For Ba2ZrTiO6 (P4/mmm), we look for the pressure that gives a mean nearest-neighbour distance of 2.1290 Å within 0.0030 Å, using PBEsol calculations in ABINIT 10.8.3. Runs are possible only at 0, 4, 8, 12 and 16 GPa, and the search therefore stays within this set.

The first run, at 0 GPa, gives 2.1742 Å.
So far the value is too high. We know that pressure usually brings the atoms closer together. The next run therefore uses 8 GPa and returns 2.1431 Å.
The last two runs define a line that meets the target at roughly 11.6 GPa. We take the nearest setting, 12 GPa, and get 2.1296 Å.
The result meets the target of 2.1290 Å within the tolerance, so the search stops here.

The following table records each run in the sequence in which it takes place.

| pressure (GPa) | mean nearest-neighbour distance (Å) |
|---|---|
| 0 | 2.1742 |
| 8 | 2.1431 |
| 12 | 2.1296 |